### Selection of a crystal by elastic constant C11 from crystals that contain aluminium

We sought, among 11 crystals that contain aluminium, a crystal with an elastic constant C11 of 378.3 GPa to within 10.0 GPa. Candidates were calculated one after another with MACE-MPA-0 using MACE 0.3.16.

The mean nearest-neighbour distance of each candidate, known from earlier calculations, is listed in the following table.

```
candidate     structure  mean nearest-neighbour distance (Å)
AlInCoRu           P4mm                                 2.60
Al4NiCu2Pt       P4/mmm                                 2.56
Al3InO6             R-3                                 1.91
Al2Ga2Sb3P          R3m                                 2.57
TiAlNi4           F-43m                                 2.49
Al3Ga2InAs6        P31m                                 2.50
AlIn3Sb3N          P3m1                                 2.55
AlCd2CuSe4          I-4                                 2.50
Al3Pt        Cu3Au type                                 2.75
Mn2Al            I4/mmm                                 2.42
Hf3Ta3Al2C4        P3m1                                 2.34
```

Among crystals that contain aluminium, a larger mean nearest-neighbour distance has mostly been found together with a lower elastic constant C11 in earlier results, and the selection of candidates was guided accordingly.

The search started with AlIn3Sb3N, whose elastic constant C11 comes out as 54.3 GPa.

Since the result is too low, Al3InO6, whose mean nearest-neighbour distance is smaller at 1.91 Å, was calculated next, giving 376.7 GPa.

This agrees with the target of 378.3 GPa within the tolerance, so this crystal is the one sought, identified after two runs.